# Search among crystals that contain sulfur for a prescribed maximum zone-centre phonon frequency without LO shift

The maximum zone-centre phonon frequency without LO shift of 13 crystals that contain sulfur is computed candidate by candidate at the PBEsol level in VASP until a value of 239.1 cm⁻¹ within 8.0 cm⁻¹ is obtained.

Values of the mean nearest-neighbour distance from earlier calculations are given below for all candidates.

| candidate | mean nearest-neighbour distance (Å) |
|---|---|
| Ca3SnS (Pm-3m) | 2.8382 |
| Tl3AsS3 (R3m) | 2.5857 |
| ZnAlInTe2S2 (C2) | 2.4171 |
| BaS (zinc blende) | 3.0033 |
| Hg2SeS (R3m) | 2.5751 |
| SrMgS2 (R-3m) | 2.7342 |
| GaAg2BiS4 (I-42m) | 2.3940 |
| NaS (P6_3/mmc) | 2.5126 |
| Cd5HgSe3S3 (P3m1) | 2.5715 |
| BaSr2S3 (P-3m1) | 3.0330 |
| Tl2BiSbS4 (C2/m) | 2.8570 |
| Zr3HfS8 (P-4m2) | 2.5308 |
| In2S3 (R-3c) | 2.5578 |

Candidates are selected on the basis that, for crystals that contain sulfur, earlier results mostly link a larger mean nearest-neighbour distance with a lower maximum zone-centre phonon frequency without LO shift. A value of 342.9 cm⁻¹ is obtained for Tl3AsS3, the first candidate. The result lies above the target, and the next candidate is therefore Tl2BiSbS4, whose mean nearest-neighbour distance is larger at 2.8570 Å. A value of 238.6 cm⁻¹ is obtained. The target of 239.1 cm⁻¹ is thus met by this crystal, and no further candidates were examined.